This record follows a search for the biaxial strain in the (010) plane that brings the volume per atom of Zr4Cu4HgGe (Cmmm) to 17.48 Å³, within 0.01 Å³. All runs used SevenNet-0 in SevenNet. Keep in mind that runs exist for -1, -0.5, 0, +0.5 and +1 % only.

At 0 %, the first run gives 17.34 Å³. The value so far is too low. Since stretching a crystal usually gives it more volume, the next run moves to +1 %, which gives 17.48 Å³. The result lies within the tolerance, and no further runs are needed.